For TiWO4 (Pmn2_1), the pressure is sought at which the lattice parameter b comes to 9.4701 Å (within 0.0060 Å). Calculations with PBEsol in VASP were used for this. Calculations can be carried out at 0, 2, 4, 6 and 8 GPa only.

A first calculation was made at 6 GPa, giving 9.4526 Å.

The value so far is too low. Since pressure usually shortens the lattice parameters, the next run uses 4 GPa, which gives 9.4805 Å. No available setting reaches the target of 9.4701 Å within tolerance. It is bracketed by the neighbouring settings 4 GPa and 6 GPa, of which 4 GPa is closer, with 9.4805 Å. From a straight line between the two results, the target would be met at about 4.7 GPa.